The target is a band gap of 1.739 eV, within 0.200 eV, and the candidates are 13 crystals of space group Cm. Calculations with HSE06 in VASP are run for one candidate after another. The calculations start from structures that were relaxed earlier with r2SCAN.

The search is guided by the mean atomic mass, which is known for each candidate and listed here.

| candidate | mean atomic mass (u) |
|---|---|
| Cd2Cu4Si2TeSe7 | 76 |
| Sc2TiSnO7 | 33 |
| LuScC3N6 | 31 |
| SnPb5Se3S3 | 124 |
| MgTiSe3 | 62 |
| AlGa2Sb3 | 89 |
| ScInN2 | 47 |
| CaMg2ZnCd2O6 | 40 |
| Li4Nb4SO7 | 34 |
| Al3SbAsP | 51 |
| Sn2Pb3Se4S | 121 |
| Sc2SiSnO7 | 32 |
| Au4AsP5 | 102 |

In earlier results for crystals of space group Cm, the band gap mostly falls as the mean atomic mass rises, so that a higher mean atomic mass goes with a smaller band gap. The candidates are chosen accordingly.

1. The search begins with LuScC3N6, which gives 3.189 eV.
2. The last result exceeds the target, so MgTiSe3 is calculated next, with a higher mean atomic mass of 62 u. It gives 0.483 eV.
3. From the last two points, a straight line predicts a mean atomic mass of roughly 48 u. The nearest remaining crystal is ScInN2, with 47 u. It yields 2.624 eV.
4. By a straight line through the two latest results, the target lies near a mean atomic mass of 53 u. So next is Al3SbAsP, at 51 u: 1.486 eV.

At this point the workflow stops. The rule used to choose candidates, together with the results gathered, places the wanted mean atomic mass between 47 u and 51 u. None of the candidates not yet computed has a value in that interval, so no further run is started. The nearest result was that of Al3SbAsP, 1.486 eV.